**Search over biaxial strain in the (0001) plane for a prescribed minimum direct gap of AlN (wurtzite)**

Calculations with PBEsol in VASP are carried out at several settings of biaxial strain in the (0001) plane in order to determine where the minimum direct gap of AlN (wurtzite) reaches 3.798 eV, within 0.020 eV. The set of admissible settings is restricted to -0.75, 0, +0.75 and +1.5 %.

A first calculation is carried out at 0 %. It gives 4.112 eV. The value exceeds the target, but one run alone does not indicate the direction of change. A second calculation at +0.75 % gives 3.959 eV. The straight line through the two latest results crosses the target at about +1.54 %. Accordingly, the next run is made at +1.5 %, the closest available setting. It gives 3.806 eV. This is sufficiently close to 3.798 eV, and the search concludes at this point.